Adjusting pressure to reach a target lattice parameter c in Ge2Sn4Te3Se3 (P2/m)

Calculations at the PET-MAD-S 1.6 level in UPET are used here to find at which pressure the lattice parameter c of Ge2Sn4Te3Se3 (P2/m) equals 10.169 Å, within 0.020 Å. At present, the calculations can be carried out at 0, 2, 4 and 8 GPa only.

A first run at 0 GPa comes out at 10.595 Å.
So far the result is too high. It is known that pressure usually shortens the lattice parameters. Following this, the search moves to 2 GPa and obtains 10.459 Å.
Following a linear estimate from the last two results, the target lies near 6.3 GPa, so the next run is at 8 GPa. It gives 10.180 Å.
Here the result falls within the tolerance around the target 10.169 Å, and the search ends.

Below, the runs described in this report are given in the order in which they were performed.

| pressure (GPa) | c (Å) |
|---|---|
| 0 | 10.595 |
| 2 | 10.459 |
| 8 | 10.180 |